We search 13 crystals that contain nitrogen for a crystal whose effective electron mass is 0.081 mₑ to within 0.020 mₑ. Each candidate is calculated separately with r2SCAN, using the unnamed plane-wave code. Earlier calculations provide the minimum direct gap of all candidates, listed here.

| candidate | minimum direct gap (eV) |
|---|---|
| In3BN4 (P3m1) | 0.39 |
| Ga3SbN4 (Cm) | 1.48 |
| YSc2In2N5 (Immm) | 1.57 |
| Y2Al2InN5 (R3m) | 1.68 |
| YAl3N4 (Pm-3m) | 2.18 |
| Ca6BiSbN2 (Fm-3m) | 0.74 |
| Sc2AlN3 (C2/m) | 0.88 |
| LaHfNO2 (I2_12_12_1) | 3.08 |
| TiCdN2 (P3m1) | 0.98 |
| Ca3MgC4N8 (R-3m) | 4.32 |
| GaIn3N4 (Cm) | 0.33 |
| GaIn4N5 (R-3m) | 0.73 |
| Y3In2N5 (Immm) | 1.26 |

Among crystals that contain nitrogen, a larger minimum direct gap has mostly gone with a larger effective electron mass in earlier results. This guides which candidate to try next.

The search begins with Y2Al2InN5, for which the effective electron mass is 0.424 mₑ. The value is too high. GaIn3N4, whose minimum direct gap is smaller at 0.33 eV, comes next and gives 0.046 mₑ. We next take In3BN4, whose minimum direct gap of 0.39 eV is closest to the linear estimate of 0.46 eV from the last two results. It gives 0.069 mₑ. This matches the target of 0.081 mₑ within the tolerance, so this crystal is the one we were looking for, found after three runs.